To identify which of 13 point defects in crystals that contain silicon had a maximum gap near the Fermi level of 0.850 eV within 0.090 eV, the candidates were calculated individually with PBE in GPAW. Previously calculated values of the distance to the site's neighbours for the candidates were as follows.

\begin{tabular}{lrrr}
\hline
candidate & crystal structure & defect & mean distance to neighbours (Å) \\
\hline
SiC & I-4m2 & 25\% B, +0.5\% biaxial strain in the (001) plane & 1.975 \\
SiO2 & rutile & 6.25\% N & 1.823 \\
Si3Ge3N8 & Imm2 & S-doped, cell of 28 atoms & 2.262 \\
Ni2SiO4 & spinel & Bi-doped, cell of 28 atoms & 2.315 \\
Si2GeC & I-42d & Sb-doped, cell of 32 atoms & 2.542 \\
Si5Ge3 & Cmm2 & 5\% Ga & 2.447 \\
Si3N4 & P6\_3/m & 6.25\% C & 1.827 \\
Si3Ge4 & R3m & Sn-doped, cell of 42 atoms & 2.587 \\
Si4Ge3Sn & Cm & Sb-doped, cell of 32 atoms & 2.637 \\
Si5SnC6 & Cm & Bi-doped, cell of 48 atoms & 2.195 \\
TiPtSi & half-Heusler & 12.5\% Mn & 2.556 \\
SiGe3O8 & P2/m & 6.25\% F & 2.052 \\
SiGe & Amm2 & 6.25\% Al, −1.2\% biaxial strain in the (100) plane & 2.451 \\
\hline
\end{tabular}

In earlier results for point defects in crystals that contain silicon, crystals whose distance to the site's neighbours was larger mostly had a smaller maximum gap near the Fermi level. Candidates were chosen with this in mind. Starting with Sb-doped Si2GeC, the calculation gave 0.219 eV. Being too low, the result led to the choice of Bi-doped Ni2SiO4, a crystal with a smaller distance to the site's neighbours of 2.315 Å, which yielded 0.868 eV. With this result the search was complete, as the crystal met the target.